The aim is to find the pressure at which the volume per atom of IrOsSe4 (P2/m) reaches 21.224 Å³, within 0.050 Å³. This is determined with rVV10 calculations in the unnamed code. Runs are available at 0, 1, 2 and 3 GPa and at no intermediate or further settings.

The run at 2 GPa is the first and gives 20.564 Å³. The result so far is too low. Since pressure lowers the volume per atom, the next run used 1 GPa, which gave 20.849 Å³. A straight line through the last two runs reaches the target at about −0.3 GPa. The nearest available setting is 0 GPa, which gives 21.212 Å³. Since this is close enough to 21.224 Å³, the search is complete.